Which of the films that contain gallium meets a set surface energy

Using MACE with MACE-MPA-0+D3(BJ), we calculate the surface energy of 14 films that contain gallium one at a time, until one reaches 0.878 J/m² within 0.050 J/m².

For each candidate, the mean nearest-neighbour distance from earlier calculations is as follows.

| candidate | crystal structure | film | mean nearest-neighbour distance (Å) |
|---|---|---|---|
| ScGaN2(11-20) | P3m1 | 5.1 Å | 1.930 |
| Al4GaP5(100) | I-4m2 | 5.8 Å | 2.314 |
| GaIn2P3(11-20) | P3m1 | 6.1 Å | 2.433 |
| Ga2SbP(100) | Pmn2_1 | 6.2 Å | 2.412 |
| ScAlGaN3(11-20) | P3m1 | 9.7 Å | 1.911 |
| Ga3SbP2(010) | Imm2 | 18.2 Å | 2.394 |
| Al2Ga2SiO8(001) | C2/m | 22.5 Å | 1.811 |
| ScAl3Ga2N6(010) | C2/m | 8.9 Å | 1.982 |
| Al3GaSbAs3(010) | Cm | 8.1 Å | 2.462 |
| LiGaS2(100) | Pmn2_1 | 17.1 Å | 2.242 |
| Ga2InN3(010) | Cm | 15.0 Å | 1.957 |
| Ga2PN(100) | Pmn2_1 | 7.0 Å | 1.996 |
| Ga4InAs2P3(11-20) | R3m | 8.0 Å | 2.388 |
| Al4GaAs5(100) | I-4 | 9.0 Å | 2.476 |

The choice is guided by earlier results for films that contain gallium: where the mean nearest-neighbour distance is larger, the surface energy is mostly lower.

We start with Ga2SbP(100), which gives 0.637 J/m².

Too low. Moving to a smaller mean nearest-neighbour distance, we try Al4GaP5(100) (2.314 Å) and get 1.078 J/m².

The linear estimate from the last two results is a mean nearest-neighbour distance of about 2.358 Å. Ga4InAs2P3(11-20), with 2.388 Å, is nearest among those left and gives 0.782 J/m².

Of all the crystals tried in three runs, Ga4InAs2P3(11-20) came closest, at 0.782 J/m². The results and the rule guiding the search point to a mean nearest-neighbour distance between 2.314 Å and 2.388 Å for the wanted crystal, yet no untried candidate lies in that window, so the search stops without a match.